I want the biaxial strain in its plane at which the film height of HfSnSe3S (single layer) reaches 3.082 Å, within 0.007 Å. I calculate it with PET-OMat-S in UPET. I can only run the calculation at -1.5, 0, +1.5 and +3 %.

I begin with 0 % and get 3.159 Å. Above the target. To find the direction, I add a run at +1.5 %. It gives 3.104 Å. Still short of the target. I move further, to +3 %: 3.087 Å. +3 % meets the target with 3.087 Å. I needed three runs.